Finding the pressure at which Zn4TeSe2S (Pmm2) reaches a target maximum zone-centre phonon frequency without LO shift

Calculations with PBEsol in VASP 6.6.1 are used to find the pressure at which the maximum zone-centre phonon frequency without LO shift of Zn4TeSe2S (Pmm2) equals 308.3 cm⁻¹ within 1.0 cm⁻¹. Runs are restricted to 0, 1, 2 and 4 GPa, and the search is confined to these settings.

Starting at 0 GPa, the result is 301.0 cm⁻¹.

The opening run, at the extreme setting, gave a value below the target. That leaves settings on a single side, and 1 GPa came next, with a result of 307.9 cm⁻¹.

This is within the tolerance. The search is complete after two runs.